I searched for the share of Ti replaced by Zr at which the quasiparticle mass enhancement of TiO (P-62m) comes to 1.211, with a tolerance of 0.002, running PBEsol+DMFT in w2dynamics. The crystal structures come from a prior r2SCAN relaxation. DMFT describes the paramagnet at 600 K. For this I'm restricted to runs at 0, 16.7, 50 and 83.3 %.

First I tried 50 %. That gives 1.176. This is below the target, but one run isn't enough to know where to go, so the second run was at 16.7 %, giving 1.206.

The change was in the right direction, just too small, so the next run was at 0 %, which gives 1.212. That falls inside the tolerance, and the search took three runs in total. Between the runs, an interpolation puts exactly 1.211 at about 2.8 %.